At which share of Sb replaced by Bi does the volume per atom of Cs5Sr2Sb3 (I4/mmm) reach 50.94 Å³, within 0.20 Å³? Calculations with PBE in ABINIT 10.8.3 can answer this. Runs were possible at a fixed set of settings only. These were 0, 33.3, 66.7 and 100 %.

The search begins at 33.3 %, with a result of 51.29 Å³. That is too high. One run does not show which way to go, so we try 66.7 %. It gives 52.32 Å³. We went the wrong way. At 0 %, on the opposite side, the calculation gives 50.41 Å³. So the search stops here. The results for 0 % and 33.3 %, which are neighbours, enclose 50.94 Å³. Still, neither is within the tolerance. The closer result belongs to 33.3 %: 51.29 Å³. A straight line between the two would meet the target at about 20 %.